Using r2SCAN+D3(BJ) in GPAW 26.7.0, I calculate the minimum direct gap of 9 crystals with the cubic perovskite structure one at a time until one reaches 2.17 eV within 0.30 eV. From earlier calculations I already have the volume per atom for every candidate:

| candidate | volume per atom (Å³) |
|---|---|
| LaAlO3 | 10.82 |
| KMgF3 | 12.46 |
| CsGeI3 | 41.48 |
| CsPbBr3 | 40.96 |
| CsPbI3 | 49.70 |
| RbGeI3 | 40.79 |
| CsPbCl3 | 35.70 |
| KGeI3 | 40.36 |
| RbMgF3 | 13.25 |

For crystals with the cubic perovskite structure, earlier results link a larger volume per atom to a lower value of minimum direct gap in most cases. I pick candidates with this in mind.

1. My first run is for CsPbI3, and the result is 1.58 eV.
2. The result is below the target. Next is CsGeI3, with a smaller volume per atom of 41.48 Å³, which gives 0.54 eV.
3. The rule of thumb fails for CsGeI3: its result is further from the target. So the volume per atom does not settle it, and I keep searching. To bring the value up, we go to a smaller volume per atom. The candidate CsPbCl3, at 35.70 Å³, gives 2.30 eV.

This crystal meets the target, and I end the search.